### Search among crystals of three elements for a target effective hole mass

Target: an effective hole mass of 0.740 mₑ, within 0.050 mₑ. Candidates: 13 crystals of three elements. Each is calculated with vdW-DF-cx in SIESTA 5.4.2, one at a time.

The following table gives the band gap of every candidate. The values come from earlier calculations.

| candidate | structure | band gap (eV) |
|---|---|---|
| MgSn3O4 | P4mm | 0.979 |
| YClO | P4/nmm | 4.973 |
| Ga4TeSe3 | P3m1 | 0.479 |
| GaAlSb2 | P-4m2 | 0.470 |
| CsPbF3 | cubic perovskite | 2.861 |
| Li4AgBr5 | I4/mmm | 1.880 |
| GaInS2 | P-6m2 | 0.994 |
| InAlSb2 | P-4m2 | 0.429 |
| LaSbO3 | R3m | 3.186 |
| Mg3Te2Se | Immm | 0.648 |
| TiSiC2 | P-4m2 | 0.311 |
| K2NaCl3 | I4/mmm | 5.136 |
| Sr2TiO4 | I4/mmm | 2.001 |

In earlier results for crystals of three elements, band gap and effective hole mass mostly rise together. We pick candidates with this in mind.

1. A first calculation on YClO gives 0.962 mₑ.
2. Too high. Next is LaSbO3, whose band gap is smaller at 3.186 eV. The result is 1.208 mₑ.
3. The result for LaSbO3 moved away from the target, against the rule of thumb. The band gap is not all that counts. The search continues. To bring the value down, a crystal with a smaller band gap is chosen. This is Sr2TiO4 (2.001 eV), which gives 1.447 mₑ.
4. This goes against the rule of thumb: Sr2TiO4 moved the value away from the target. So the band gap alone does not decide it. We continue. To bring the value down, a crystal with a smaller band gap is chosen. This is TiSiC2 (0.311 eV), which gives 0.736 mₑ.

This crystal is the one that was looked for.